The goal is a lattice parameter a of 4.29 Å for Pb (fcc), within 0.04 Å. We vary the share of Pb replaced by Ag and calculate each setting with TPSS in VASP. We can run the calculations only at 0, 25, 75 and 100 %.

We start at 25 % and get 4.77 Å.

This is too high, and one run does not show which way to go, so we try 75 % next. It gives 4.29 Å.

That is within the tolerance, so no further runs are needed.